I wanted to find the biaxial strain in the (0001) plane at which FeRuBi2O6 (R3) has a volume per atom of 13.213 Å³ (tolerance 0.030 Å³), so I ran MACE with MACE-MPA-0 at several settings. I can't choose the setting freely. The runs can be done at -2.4, -1.2, 0, +1.2 and +2.4 % and at no other values.

The first calculation was at 0 %. It came out at 12.995 Å³.

The last result was too low, and since stretching a crystal usually gives it more volume, +2.4 % was the sensible next setting. That run gave 13.361 Å³.

A linear estimate from the two latest runs gives about +1.4 %. The nearest available setting is +1.2 %, and there the result was 13.209 Å³.

This meets the target of 13.213 Å³ within the tolerance, and I ended the search after three runs.

For reference, this table lists every run from above in the order it was made.

| strain (%) | volume per atom (Å³) |
|---|---|
| 0 | 12.995 |
| 2.4 | 13.361 |
| 1.2 | 13.209 |